To find the strain along [001] under uniaxial stress for which the density of La3GdPt4Bi4 (P-43m) equals 11.031 g/cm³ within 0.005 g/cm³, we run a series of MACE-MPA-0 calculations in MACE 0.3.16. The choice is restricted to the settings -0.75, 0, +0.75 and +1.5 %, since runs are possible at these values only.

The first run, at 0 %, gives 11.065 g/cm³. So far the value is too high. Since stretching a crystal usually lowers its density, the next run moves to the side that this points to, with +0.75 %, and gives 11.032 g/cm³. This is close enough to the target of 11.031 g/cm³, within the tolerance, and the search ends after two runs.